Finding the strain along [0001] under uniaxial stress that gives AlGa2In3N6 (P31m) a chosen volume per atom

Which strain along [0001] under uniaxial stress gives AlGa2In3N6 (P31m) a volume per atom of 13.32 Å³, to within 0.02 Å³? PBEsol runs in VASP settle this. The accessible settings are limited to -3, -1.5, 0, +1.5 and +3 %.

A first run at 0 % yields 13.23 Å³. +3 % is chosen next, because the value is too low and stretching a crystal usually gives it more volume. It gives 13.43 Å³.

By a straight line through the last two points, the target lies at about +1.4 %. +1.5 % is nearest and gives 13.33 Å³. The result is close enough to 13.32 Å³, and the search is complete after three runs.